Finding the pressure at which TaNbC2 (R-3m) reaches a given density

For TaNbC2 (R-3m), the pressure was sought at which the density equalled 10.91 g/cm³ to within 0.01 g/cm³. The runs used PET-OMat-S in UPET 0.3.1. Runs were possible only at the following settings: 0, 1.5, 3 and 6 GPa.

The first run, at 6 GPa, gave 11.12 g/cm³. The current value was too high, and pressure raises the density. Accordingly, 1.5 GPa was chosen as the next setting. Its run gave 10.96 g/cm³. A linear estimate from the last two runs put the target at about 0.1 GPa, so the next run was made at the nearest available setting, 0 GPa. It gave 10.91 g/cm³. This met the tolerance, and no further runs were needed. In total, three runs were made.

The complete set of runs, in the order they were submitted, is given in the table that follows.

\begin{tabular}{lr}
\hline
pressure (GPa) & density (g/cm³) \\
\hline
6 & 11.12 \\
1.5 & 10.96 \\
0 & 10.91 \\
\hline
\end{tabular}